# On the biaxial strain in the (001) plane required for a given mean nearest-neighbour distance of BaSrCuP2 (Cmc2_1)

At which biaxial strain in the (001) plane does the mean nearest-neighbour distance of BaSrCuP2 (Cmc2_1) come to 2.605 Å, within 0.001 Å? Calculations with PBEsol, carried out in GPAW 26.7.0, are used to answer this. The settings for which runs can be made are limited to -1, 0, +1 and +2 %. Values between or beyond these cannot be calculated.

At 0 %, the first calculation yields 2.613 Å.

With the value too high, the choice of the next setting follows from physics: stretching a crystal usually moves its atoms apart. The run at -1 % gives 2.605 Å. This lies within the tolerance of the target value, and no further runs are needed.